### Locating a target value of band gap among crystals that contain zinc

This section describes a search among 13 crystals that contain zinc for a band gap of 1.3 eV (tolerance 0.1 eV). Candidates were calculated sequentially with PBEsol in VASP 6.6.1.

For reference, the values of formation energy obtained in earlier calculations are summarised below for all candidates.

```
candidate    structure  formation energy (eV/atom)
ZnCd2Pt         P4/mmm                       −0.12
Mg2ZnNiSn2         R3m                       −0.24
Mg2Zn2Te3S          Pm                       −0.63
ZnSnN2           P-6m2                        0.16
Mg3ZnTeSe3        Imma                       −0.91
ZnIn2S4         spinel                       −0.65
Ti6ZnAlC2       P4/mmm                       −0.59
Mg3ZnO4           Cmmm                       −2.47
ZnHg2PbTe4        Aem2                       −0.15
Zn3CdHg4Te8         Cm                       −0.24
Zn4TeSeS2        I-42m                       −0.64
ZnPb4Se5         I-4m2                       −0.31
ZnPb3Te4          R-3m                       −0.29
```

Among crystals that contain zinc, a higher formation energy has in earlier results mostly gone with a smaller band gap. The selection of candidates was guided accordingly.

1. For ZnPb3Te4, taken first, the result is 0.0 eV.
2. Since the result is too low, a candidate with a lower formation energy was selected, namely ZnIn2S4 (−0.65 eV/atom), which gives 1.3 eV.

This is the crystal sought, identified after two runs.